## Strain along [100] under uniaxial stress and the band gap of Al3InAs2P2 (Pmm2)

Search for the strain along [100] under uniaxial stress that brings the band gap of Al3InAs2P2 (Pmm2) to 1.753 eV, within 0.010 eV. The values are calculated with HSE06@PBE in GPAW. A relaxation with r2SCAN preceded these calculations. The calculations can be done at -1.6, -0.8, 0, +0.8 and +1.6 % and at no other setting.

A first calculation at 0 % yields 1.796 eV. Too high. A single run cannot tell which way to go. The next run is at -1.6 %: 1.642 eV. A straight line through the last two runs reaches the target at about -0.45 %. The nearest available setting is -0.8 %. It gives 1.721 eV. The search ends without a match. The target 1.753 eV falls between the results for -0.8 % and 0 %, two neighbouring settings. Neither lies within the tolerance. -0.8 % comes closest, at 1.721 eV. Linear interpolation puts the target near -0.46 %.